Which of 12 nitrogen interstitials has a defect formation energy of -3.859 eV, within 0.200 eV? To find out, we calculate the defect formation energy of one candidate after another with PBE in VASP. Previous calculations have established the maximum shift of a host atom of each candidate. These values are collected here.

\begin{tabular}{lrrr}
\hline
candidate & crystal structure & defect & max. shift of a host atom (Å) \\
\hline
TaMoN & P4/nmm & N interstitial, cell of 25 atoms & 0.33 \\
Ge3N4 & P31c & N interstitial, cell of 29 atoms & 0.56 \\
SrIr2 & cubic Laves & N interstitial, cell of 25 atoms & 0.33 \\
YScGaN3 & P3m1 & N interstitial, −3\% biaxial strain in the (0001) plane, cell of 25 atoms & 0.59 \\
Al2Cu & I4/mcm & N interstitial, cell of 25 atoms & 0.14 \\
Al4RhIr & I4/mmm & N interstitial, cell of 25 atoms & 0.26 \\
MnB2 & P6/mmm & N interstitial, cell of 25 atoms & 0.39 \\
Al2Rh & P4/mmm & N interstitial, cell of 25 atoms & 0.24 \\
Ti3WSi4 & Pmm2 & N interstitial, −0.5\% biaxial strain in the (001) plane, cell of 33 atoms & 0.22 \\
Ti & fcc & N interstitial, cell of 28 atoms & 0.05 \\
YSc2InN4 & I-4m2 & N interstitial, cell of 33 atoms & 0.70 \\
NbC & rock salt & N interstitial, cell of 33 atoms & 0.22 \\
\hline
\end{tabular}

In earlier results for nitrogen interstitials, crystals with a larger maximum shift of a host atom were mostly found to have a higher defect formation energy. This is taken into account when selecting the next candidate.

The first candidate is the N interstitial in Ti3WSi4, and its defect formation energy comes out as -0.795 eV. To bring the value down, we go to a smaller maximum shift of a host atom. The candidate the N interstitial in Ti, at 0.05 Å, gives -3.826 eV. This crystal therefore meets the requirement, which completes the search.